Which strain along [1-100] under uniaxial stress gives GaInSe2 (R3m) a maximum zone-centre phonon frequency without LO shift of 249.61 cm⁻¹, within 0.40 cm⁻¹? Runs with rev-vdW-DF2 in VASP are used to find it. Runs are available only at 0, +1.5, +3 and +4.5 %.

The first run, at +3 %, gives 251.76 cm⁻¹. The result is too high. To learn the direction, a second run is made at +1.5 %. It gives 254.24 cm⁻¹.

A straight line through the last two runs reaches the target at about +4.3 %. The nearest available setting is +4.5 %. It gives 249.49 cm⁻¹. This is within the tolerance of the target, so the search stops.